## Finding the strain along [110] under uniaxial stress that gives ZrVN2 (P4/mmm) a target maximum atomic spin moment

Using PBEsol in GPAW 26.7.0, the strain along [110] under uniaxial stress was adjusted from run to run to bring the maximum atomic spin moment of ZrVN2 (P4/mmm) to 0.83 μB, within 0.01 μB. The available settings are limited to 0, +0.75, +1.5 and +2.25 %.

The search begins at 0 %, which yields 0.72 μB. An undershoot at the very first run, which used the outermost setting, leaves a single direction open. Moving one step in that direction, to +0.75 %, gives 0.75 μB.

Drawing a straight line through the last two results puts the target near +2.75 %. At +2.25 %, the nearest setting available, the value is 0.83 μB. As this is close enough to the target of 0.83 μB, no further runs were needed.

The following table sets out each of these runs in turn, from first to last.

\begin{tabular}{lr}
\hline
strain (\%) & max. spin moment of an atom (μB) \\
\hline
0 & 0.72 \\
0.75 & 0.75 \\
2.25 & 0.83 \\
\hline
\end{tabular}